The workflow calculates the formation energy of 11 crystals of space group P4/mmm, one at a time. It stops when a result lies within 0.100 eV/atom of -1.001 eV/atom. The calculations use LDA in VASP. For each candidate, the mean nearest-neighbour distance is already known from earlier calculations. The table shows these values.

```
candidate	mean nearest-neighbour distance (Å)
Ba2TaAlO6	2.1194
Ca2ScTaO6	2.0856
Ti2TaAl3	2.7680
Fe2Pd4SiGe	2.6163
TiNb3	2.7892
Mg2SnPBr3	2.7572
TaNbCN	2.1937
InPb2SbO6	2.1376
InPt5Si	2.5321
SrFe2PbO6	2.0352
Sr6SiGeO2	2.6758
```

The choice of candidates is guided by earlier results for crystals of space group P4/mmm. In these, the formation energy is mostly higher when the mean nearest-neighbour distance is larger. The first calculation is for Ca2ScTaO6. The formation energy is -3.447 eV/atom. The target is higher than this result. The next choice is Mg2SnPBr3, whose mean nearest-neighbour distance is larger, at 2.7572 Å. It gives -1.011 eV/atom. This is the crystal the search was looking for. It was found after two runs.